## Finding the share of In replaced by Al that gives GaIn3Te2Se2 (C2) the wanted lattice parameter a

Problem: at which share of In replaced by Al does the lattice parameter a of GaIn3Te2Se2 (C2) reach 10.27 Å, to within 0.03 Å? We answer this with AM05 calculations in SIESTA. Keep in mind that calculations are available only at 0, 33.3, 66.7 and 100 %, so the answer has to be one of these settings.

At 100 %, the first calculation yields 10.12 Å. A value that is too low at an extreme setting leaves only one direction open. Accordingly, 66.7 % was examined next, and it gave 10.28 Å.

The result lies within the tolerance, and we are done. If we interpolate between the runs, we expect precisely 10.27 Å at about 68.8 %.